Target: a lattice parameter a of 2.9763 Å (within 0.0010 Å) for GeSn2C2 (Imm2). The pressure is varied and each setting is calculated with rev-vdW-DF2 in VASP 6.6.1. The answer is limited to the computed settings, which are 0, 0.5, 1 and 1.5 GPa.

First run: 0 GPa, giving 2.9906 Å.

The current result is too high, and pressure usually shortens the lattice parameters. The search therefore moves to 0.5 GPa. This gives 2.9838 Å.

A linear estimate through the last two points gives about 1.05 GPa, so the next run is at 1 GPa. It yields 2.9758 Å.

This value is close enough to 2.9763 Å, so no further runs are needed. Total: three runs.